At which share of C replaced by S the lattice parameter a of TiTa3C4 (C2/m) reaches 10.47 Å, within 0.02 Å, is determined below by a series of PBEsol calculations in VASP. The available runs are restricted to the settings 0, 6.25, 12.5 and 25 %.

The first run, at 12.5 %, gives 10.52 Å. The value is too high, but one run alone does not indicate the direction of change, so a second run follows at 25 %, giving 10.79 Å. The last step moved away from the target, so the next run is at 6.25 %, on the other side. It gives 10.44 Å. The results for 6.25 % and 12.5 % enclose the target of 10.47 Å, but both miss it by more than the tolerance, and no other setting lies between them. The best available result is 10.44 Å, for 6.25 %. A linear estimate puts the target at about 8.6 %.